PbS (rock salt): setting the longitudinal speed of sound with the share of Pb replaced by Sn

We want to find the share of Pb replaced by Sn at which PbS (rock salt) has a longitudinal speed of sound of 3.30 km/s, give or take 0.02 km/s. To find it, we run SevenNet-0 calculations in SevenNet 0.13.0. The available settings are limited to 0, 25, 50 and 75 %.

At 75 %, the first calculation yields 3.77 km/s.

The first run already used a setting at one end of the range, and its result came out too high. That leaves only the settings on one side, so the next run uses 25 %, which gives 3.42 km/s.

Drawing a straight line through the last two results, we expect the target near 8 %. We take the closest available setting, 0 %, and get 3.30 km/s.

That is within the tolerance, so the search ends here.